**The maximum gap near the Fermi level of point defects in crystals that contain gallium and the selection of a candidate**

Calculations with PBE in the unnamed plane-wave code are used, one candidate at a time, to find which of 13 point defects in crystals that contain gallium has a maximum gap near the Fermi level of 2.333 eV to within 0.080 eV.

From earlier calculations, the distance to the site's neighbours is available for every candidate. These values appear in the table that follows.

```
candidate,crystal structure,defect,mean distance to neighbours (Å)
GaN,zinc blende,"Pb-doped, cell of 54 atoms",2.2116
AlGa2In2P5,I-4m2,"Ge-doped, cell of 50 atoms",2.5850
Sc2GaInN4,P3m1,"C-doped, cell of 32 atoms",2.1912
YAlGaN3,Cm,"Sn-doped, cell of 36 atoms",2.0824
GaCuSiO4,Cc,"Pb-doped, cell of 42 atoms",2.3922
Ga2AsP,C2,"Se-doped, cell of 36 atoms",2.5774
Al2GaP3,Cm,25% Zn,2.3795
Ga2TeS2,I4_1md,12.5% As,2.4603
Al3GaIn2N6,P3m1,"Si-doped, cell of 36 atoms",2.4184
GaInAsP,I2_12_12_1,25% Cd,2.6098
Ga4In3As2P5,Cm,11.1% Sn,2.6123
AlGaGeO5,Pc,"Sn-doped, cell of 32 atoms",2.1829
Al2GaInSb4,P-4m2,3.12% Ge,2.5768
```

For point defects in crystals that contain gallium, earlier results indicate that a larger distance to the site's neighbours usually comes with a smaller maximum gap near the Fermi level. The search uses this as a guide. The first candidate is C-doped Sc2GaInN4, with a maximum gap near the Fermi level of 0.964 eV. Too low a result points to a smaller distance to the site's neighbours, and Sn-doped YAlGaN3, at 2.0824 Å, is calculated next, yielding 2.336 eV. Here the tolerance is met, and this crystal is the one that was looked for.